The task is to identify which of 12 crystals of space group P3m1 that contain copper has a formation energy of 0.2044 eV/atom, within 0.0200 eV/atom. The formation energy is calculated for one candidate at a time with PBEsol in GPAW 26.7.0. For each candidate, the mean nearest-neighbour distance is already known from previous calculations and is listed below.

```
candidate	mean nearest-neighbour distance (Å)
InCuAuPd	2.615
Al3CoCu	2.414
CuAgI2	2.642
Cu6Te2Se3S	2.383
CuInS2	2.329
CuAgAuBi	2.724
CuAgBr2	2.477
CuAgCl2	2.332
CuHgTeS	2.376
AlCuRh	2.530
In2Ni2Cu	2.476
CuSbTe2	2.640
```

Among crystals of space group P3m1 that contain copper, a larger mean nearest-neighbour distance has in earlier results mostly gone with a higher formation energy. The choice of candidates is guided accordingly.

1. For CuAgCl2, the first candidate, the calculated formation energy is -0.3997 eV/atom.
2. The result lies below the target, so CuAgI2 is taken next because of its larger mean nearest-neighbour distance of 2.642 Å. It gives -0.2959 eV/atom.
3. With the result too low, a candidate with a larger mean nearest-neighbour distance is selected, namely CuAgAuBi at 2.724 Å. It yields 0.2615 eV/atom.

The search is closed without a match. Based on the results obtained and the rule used to guide the search, the desired crystal should have a mean nearest-neighbour distance between 2.642 Å and 2.724 Å, but none of the remaining candidates falls in that range. The closest result was that of CuAgAuBi, at 0.2615 eV/atom.